**Finding a chosen maximum zone-centre phonon frequency without LO shift among crystals of space group Cm that contain palladium**

Which of 11 crystals of space group Cm that contain palladium has a maximum zone-centre phonon frequency without LO shift of 234.10 cm⁻¹, within 9.00 cm⁻¹? The maximum zone-centre phonon frequency without LO shift is calculated for one candidate at a time. The calculations use MACE-MPA-0 in MACE. The bulk modulus of every candidate is known from earlier calculations. Here they are.

| candidate | bulk modulus (GPa) |
|---|---|
| CoPd2Pt | 189.7 |
| CoNi2PdSi8 | 159.0 |
| FeCoPd2 | 158.4 |
| Pd3Rh3Bi5Sb | 95.9 |
| CoNiPd2 | 176.5 |
| MnCoPd2 | 137.1 |
| Co5NiPd | 193.1 |
| FePdB | 211.7 |
| Ni7PdSi8 | 160.8 |
| Co5Pd3Si8 | 170.9 |
| In3Au2PdSn6 | 46.3 |

Earlier results cover crystals of space group Cm that contain palladium. In them, the maximum zone-centre phonon frequency without LO shift is mostly higher where the bulk modulus is higher. This helps decide which candidate to try. The search begins with Pd3Rh3Bi5Sb. The maximum zone-centre phonon frequency without LO shift is 156.59 cm⁻¹. This lies below the target. A higher bulk modulus should help. MnCoPd2 is taken next, with a bulk modulus of 137.1 GPa. The result is 197.07 cm⁻¹. A straight line through the last two results puts the target at a bulk modulus of about 174.8 GPa. Among the crystals left, CoNiPd2 comes nearest, at 176.5 GPa. It gives 230.46 cm⁻¹. The value lies within the tolerance. The crystal we wanted has been found.